On finding a specified effective electron mass among crystals that contain germanium

This section searches 8 crystals that contain germanium for an effective electron mass of 0.18 mₑ within 0.02 mₑ, calculating one candidate at a time with PBEsol in GPAW.

The band gap of each candidate is known from earlier calculations and is listed in the following table.

```
candidate	structure	band gap (eV)
Be2SiGeAs4	I-4	0.51
Be2SiGeAs3P	P1	0.53
Tl3GeF7	P4/mbm	3.41
K3LiGe4	Pnma	1.13
Ag2GePbO4	Ama2	1.26
Mg2Ag4SiGeTe8	C2	0.36
Cs3CuGe4	Pmmn	0.89
SiGe3O8	R-3	1.61
```

For crystals that contain germanium, previous calculations indicate that the effective electron mass is mostly larger where the band gap is larger. The candidates are selected on this basis.

The search begins with Be2SiGeAs3P. Its effective electron mass is 0.30 mₑ. The value lies above the target. Choosing a smaller band gap, the next candidate is Mg2Ag4SiGeTe8 at 0.36 eV, giving 0.08 mₑ. Being below the target, the result points to a crystal with a larger band gap. For Be2SiGeAs4, with 0.51 eV, the calculation gives 0.30 mₑ. The three runs made did not yield the wanted crystal. Its band gap is expected to lie between 0.36 eV and 0.51 eV, an estimate based on the results so far and on the rule that directed the search. Every untried candidate lies outside this interval. The closest value obtained was 0.08 mₑ, for Mg2Ag4SiGeTe8.